## Volume per atom of ScZnInO4 (R3m) as a function of biaxial strain in the (11-20) plane

At which biaxial strain in the (11-20) plane does the volume per atom of ScZnInO4 (R3m) reach 12.86 Å³, within 0.02 Å³? We answer this with calculations using PET-OMat-S in UPET 0.3.1. For this question, the set of allowed settings is fixed: -1.6, -0.8, 0, +0.8 and +1.6 %.

The first setting tried is +0.8 %, which gives 13.19 Å³. The next run uses -0.8 % and gives 12.97 Å³. This choice follows from two facts: the value so far is too high, and stretching a crystal usually gives it more volume. The linear estimate from the last two runs is about -1.60 %. At -1.6 %, the nearest available setting, the result is 12.87 Å³. The value is close enough to the target of 12.86 Å³, so no further run is needed.